Here we have 11 crystals of four elements, and we want the one whose maximum zone-centre phonon frequency without LO shift is 645 cm⁻¹, give or take 20 cm⁻¹. The maximum zone-centre phonon frequency without LO shift of each candidate gets calculated with PBEsol in VASP 6.6.1, one after the other. Here is the mean atomic mass of each candidate, which is already known:

```
candidate,mean atomic mass (u)
Rb2AgSbCl6 (Fm-3m),61
RbNa2BiI6 (Fm-3m),110
Li3TaTe2Se2 (Cmm2),77
Zn4Te2SeS (P-42m),78
YTiAl2O6 (I-42m),29
GaIn2SbAs2 (Cm),95
YPbPS (P4/mmm),90
Cu2AuPd6Sn3 (Pmmm),110
CdHg3Te3Se (Pmm2),147
Zr2Nb2CN (P4mm),66
YSc2GaN4 (Pmmm),38
```

Because earlier results for crystals of four elements show a higher mean atomic mass mostly paired with a lower maximum zone-centre phonon frequency without LO shift, the mean atomic mass guides which candidate to try.

First up is Cu2AuPd6Sn3, at 203 cm⁻¹.

This undershoots. The search turns to YTiAl2O6, whose mean atomic mass is lower at 29 u. The result is 807 cm⁻¹.

If the change between the last two results were linear, the target would sit at a mean atomic mass of about 51 u. Among those left, Rb2AgSbCl6 is closest at 61 u. It gives 278 cm⁻¹.

A linear estimate from the last two results suggests a mean atomic mass of roughly 39 u. The nearest remaining candidate is YSc2GaN4, with 38 u, and it gives 608 cm⁻¹.

Between 29 u and 38 u: that's the mean atomic mass the wanted crystal should have, judging by the results and the rule we followed. Unfortunately, none of the untried candidates has a mean atomic mass in that interval, so there's nothing left to pick. Of the four runs we made, the one that got nearest was for YSc2GaN4, at 608 cm⁻¹.